**Thickness of a film with (110) faces as a handle on the band gap of SrCaSbI (P4/mmm)**

Here's the question: at which thickness of a film with (110) faces does the band gap of SrCaSbI (P4/mmm) reach 0.698 eV, to within 0.030 eV? We answer it with r2SCAN+D3(BJ) calculations in the unnamed code. Our options for the calculation are 6.6, 9.9, 13.2 and 16.5 Å. Any answer has to be one of these.

First we try 9.9 Å, which gives 0.819 eV.

Since the value is above the target and one run doesn't show the direction, we add a second run at 6.6 Å, which gives 1.220 eV.

We stepped away from the target there. On the other side, at 16.5 Å, the result is 0.585 eV.

Since 9.9 Å and 16.5 Å fall on opposite sides of the target, 13.2 Å, which sits between them, is next. It gives 0.710 eV.

That is within the tolerance, so we stop.

Putting it all together, this table has each run in sequence, first to last.

| thickness (Å) | band gap (eV) |
|---|---|
| 9.9 | 0.819 |
| 6.6 | 1.220 |
| 16.5 | 0.585 |
| 13.2 | 0.710 |